The task is to find which of 10 films with (110) faces has an electron affinity of 2.77 eV, to within 0.08 eV. The electron affinity is calculated for one candidate at a time with LDA in SIESTA.

Earlier calculations give the following values of band gap for the candidates.

```
candidate     crystal structure                     film  band gap (eV)
MgO(110)              rock salt                   13.5 Å          2.211
InSb(110)           zinc blende                    9.1 Å          0.778
GeSnSe2(110)             Cmc2_1                   12.5 Å          0.646
Cd2TeS(110)                   –    9 Å, S at the surface          1.075
GaCuSe2(110)              I-42d                    7.9 Å          1.257
GaAs(110)           zinc blende                   10.0 Å          0.753
CdS(110)            zinc blende                   10.3 Å          1.695
In2SbAs(110)                  –   9 Å, As at the surface          0.655
CsK2I3(110)                   –   10 Å, K at the surface          2.822
CsCl(110)                     –  14 Å, Cl at the surface          4.897
```

Among films with (110) faces, a larger band gap has generally gone with a smaller electron affinity in earlier results, and the search is steered accordingly. First candidate: CsCl(110), giving an electron affinity of 0.43 eV. This is below the target, so a crystal with a smaller band gap was chosen next: CsK2I3(110), whose band gap is 2.822 eV. It gives 2.27 eV. From the last two results, a linear estimate puts the target at a band gap of roughly 2.258 eV. Among those left, MgO(110) is nearest with 2.211 eV. It yielded 2.39 eV. Next comes CdS(110), chosen for its smaller band gap of 1.695 eV because the last result was too low, and it yields 4.32 eV. Search closed after four runs. On the results to date and the rule used to guide the search, the required crystal should have a band gap between 1.695 eV and 2.211 eV. None of the candidates not yet tried falls within that range. The nearest result was that of MgO(110), at 2.39 eV.